Calculations with SevenNet-0+D3(BJ) in SevenNet 0.13.0 were used to find which of 16 crystals of space group Fm-3m has a volume per atom of 34.45 Å³, within 1.00 Å³. We calculated one candidate at a time. The candidates and their known mean atomic mass are listed below.

```
candidate,mean atomic mass (u)
SrCaTi2O6,31.94
Sr2HfTiO6,49.76
Cs2GePbCl6,75.84
Cs2InAgCl6,70.12
Ba2TiPbO6,62.57
Cs2AlInCl6,62.03
Ba2YNbO6,55.25
Cs2TeI6,128.31
Ba2TiSnO6,53.72
Cs2PdF6,54.03
SrTi2PbO6,48.65
Cs2InAgBr6,96.79
Ba2TaAsO6,62.65
Cs2InAgF6,60.25
Cs2InAgI6,124.99
Ba2ZrTiO6,50.97
```

In earlier results for crystals of space group Fm-3m, crystals whose mean atomic mass is higher mostly have a larger volume per atom. We rely on this trend when selecting candidates.

1. We started with Sr2HfTiO6, which gave 12.96 Å³.
2. With the result below the target, we turned to Cs2InAgBr6, whose mean atomic mass of 96.79 u is higher. It yielded 33.90 Å³.

It is therefore the crystal that was looked for. The search required two runs.